The density of SnO2 (rutile) depends on the share of Sn replaced by Zr. We look for the setting that gives 5.1 g/cm³, within 0.1 g/cm³. Each run uses MACE-MPA-0 in MACE. Our data set gives results at 0, 25, 50, 75 and 100 % only.

We start at 50 %. The result is 5.8 g/cm³. The value is too high. One run does not show which way to go, so we try 75 %. It gives 5.5 g/cm³.

The direction is right, the step too short. At 100 % the result is 5.1 g/cm³. That is close enough to 5.1 g/cm³, and we stop here after three runs.